The aim was to find the pressure at which InB7N8 (Cmm2) attained a mean nearest-neighbour distance of 1.4787 Å within 0.0004 Å. Calculations were performed with LDA in CP2K 2026.2. Only the settings 0, 2, 4 and 8 GPa were available for the calculations.

We started at 0 GPa and obtained 1.4833 Å.

It is known that pressure usually brings the atoms closer together. As the current value was too high, 4 GPa was tried next and yielded 1.4785 Å.

The search concluded at 4 GPa, where the result of 1.4785 Å met the target, after two runs.

Interpolated between the runs, the value of 1.4787 Å corresponded to a setting of about 3.83 GPa.